Using PBE+D3(BJ) in CP2K, the band gap is calculated candidate by candidate until one of the 14 crystals that contain silicon comes within 0.10 eV of 3.43 eV.

For each candidate, the volume per atom is already known from earlier calculations:

| candidate | structure | volume per atom (Å³) |
|---|---|---|
| SnSiO4 | F222 | 17.141 |
| SiSn3O8 | Cmmm | 11.331 |
| Si3GeSn2 | Imm2 | 25.214 |
| SiO2 | I4_1/amd | 8.704 |
| SiGe5SnC5 | Pm | 14.151 |
| SiGe5Sn2 | Pm | 25.617 |
| SiGeC | Imm2 | 14.290 |
| Ag2HgSi | F-43m | 18.050 |
| SnGeSiC | P3m1 | 18.611 |
| SnSiO4 | P2 | 13.786 |
| Si3Ge5Sn4 | Cm | 26.107 |
| ZnSiN2 | Pna2_1 | 10.362 |
| SnSiO4 | C2 | 17.272 |
| Ga2SiGeO7 | Cm | 11.316 |

Guided by earlier results for crystals that contain silicon, the search assumes that a larger volume per atom mostly means a smaller band gap. The first candidate is Ag2HgSi, and its band gap comes out as 0.00 eV. Too low. The search turns to SiO2, whose volume per atom of 8.704 Å³ is smaller, and finds 5.90 eV. A straight line through the last two results puts the target at a volume per atom of about 12.617 Å³. Of the remaining candidates, SnSiO4 (P2) comes nearest (13.786 Å³), and it gives 2.10 eV. Following a straight line through the previous two results, a volume per atom of about 12.007 Å³ should hit the target. The candidate nearest to that is SiSn3O8 (11.331 Å³), giving 0.74 eV. The result for SiSn3O8 moved away from the target, against the rule of thumb, so volume per atom is not all that counts. The search goes on. Since the value is below the target, a candidate with a smaller volume per atom is chosen: ZnSiN2, at 10.362 Å³. Its result is 3.39 eV. This crystal is the one that was looked for, found after five runs.